# Finding the share of S replaced by Se at which Na2S3 (Cmc2_1) reaches a target lattice parameter a

The target for Na2S3 (Cmc2_1) is a lattice parameter a of 7.3567 Å, within 0.0200 Å. The setting to find is the share of S replaced by Se, and r2SCAN calculations in VASP are used for it. The available settings are 0, 16.7, 66.7, 83.3 and 100 %, and no others.

We start at 0 % and get 6.9054 Å. We started at the end of the range, and the result came out too low. That leaves settings on one side only. Next is 16.7 %, which gives 6.9969 Å. The linear estimate from the last two runs is about 82 %. The closest available setting is 83.3 %, and it gives 7.3074 Å. The last two runs, joined by a straight line, point to about 94 %. So the next run is at 100 %, the nearest setting available, and it gives 7.3909 Å. Between 83.3 % and 100 % there are no other settings, and the target of 7.3567 Å lies between their results. Neither result is within the tolerance, so no setting fits. The best we have is 100 %, giving 7.3909 Å. A linear estimate places the target near 93 %.